We looked for the biaxial strain in its plane at which BiSbTe2Se (single layer) has a maximum zone-centre phonon frequency without LO shift of 172.42 cm⁻¹, to within 0.40 cm⁻¹, using PET-OMat-S in UPET. Only the settings 0, +0.5, +1 and +1.5 % were available for the runs.

The first run, at 0 %, gave 175.17 cm⁻¹. After the first run at the end of the range gave too high a value, the only settings left were on one side of it. We ran +1 % next. The result was 169.46 cm⁻¹.

From a linear estimate through the last two runs, the target lay at about +0.48 %. We ran the nearest available setting, +0.5 %, and got 172.35 cm⁻¹. It lay within the tolerance, and the search stopped there.

The following table lists the runs in the order in which they were done.

```
strain (%)  max. phonon at Γ, no LO shift (cm⁻¹)
0                                         175.17
1                                         169.46
0.5                                       172.35
```